Dependence of the mean nearest-neighbour distance of BaSrHf2O6 (P4/mmm) on shear strain between [100] and [001]

Using PET-MAD-S 1.6 in UPET, we search for the shear strain between [100] and [001] at which BaSrHf2O6 (P4/mmm) has a mean nearest-neighbour distance of 2.227 Å, to within 0.001 Å. Calculations are available only at 0, +1.5, +3 and +4.5 %.

We begin at 0 %, which gives 2.234 Å. Because the first run, at the end of the range, produced a value above the target, the search continued on the only side left. The run at +3 % gave 2.220 Å.

The linear estimate from the last two runs places the target near +1.5 %. We run at +1.5 %, the closest available setting, and obtain 2.228 Å. The target of 2.227 Å is thus met within the tolerance, and the search stops here.